The task is to find, among 13 films that contain carbon, a crystal whose work function is 4.25 eV, with a tolerance of 0.05 eV. Each candidate is calculated in turn using PBE in GPAW. For each candidate, the mean nearest-neighbour distance is already known from previous calculations. These values are collected below.

```
candidate	crystal structure	film	mean nearest-neighbour distance (Å)
Ta5WC6(010)	Cmmm	6.7 Å	2.1605
NbVC2(10-10)	R-3m	3.6 Å	2.0361
SnGeSiC(11-20)	R3m	5.7 Å	2.0665
ZrHf2C3(10-10)	P-3m1	11.4 Å	2.2264
TiWC(11-20)	P3m1	7.5 Å	2.0670
TaVC2(11-20)	R-3m	7.7 Å	2.0651
Ta2NbC3(001)	I4/mmm	13.5 Å	2.1841
TiVC2(10-10)	R-3m	4.3 Å	1.9659
Ta4V3Mo2C9(001)	–	14 Å, Mo at the surface	2.1241
LiBC5(010)	Amm2	3.8 Å	1.4554
HfC(001)	rock salt	18.6 Å	2.2920
V2CN(110)	P4/mmm	6.2 Å	2.0018
Y2C(11-20)	R-3m	7.2 Å	2.2914
```

For films that contain carbon, previous results indicate that the work function is mostly smaller where the mean nearest-neighbour distance is larger. The search makes use of this when choosing the next crystal. We start with LiBC5(010). Its work function is 5.68 eV. As the result lies above the target, the next choice is TiVC2(10-10), with a larger mean nearest-neighbour distance of 1.9659 Å. It gives 4.26 eV. This crystal is therefore the one we were looking for, and no further candidates need checking.